## The band gap of Zn3Be2Te3Se2 (R3m) as a function of share of Se replaced by S: work so far

For Zn3Be2Te3Se2 (R3m), the task is to tune the share of Se replaced by S until the band gap is 0.82 eV, within 0.02 eV. Each setting is calculated with PBE in the unnamed code. The available settings are 0, 25, 50, 75 and 100 %, and any answer must come from this list.

A first run at 75 % yields 0.53 eV.
This is too low. A single run says nothing about which way the value moves, so we tried 100 % as well and got 0.50 eV.
The last step went the wrong way, so the next run is at 25 %, on the other side. It gives 0.76 eV.
A straight line through the last two runs reaches the target at about 8 %. The nearest setting available is 0 %, and it gives 0.81 eV.
That result falls inside the tolerance, and the search ends after four runs.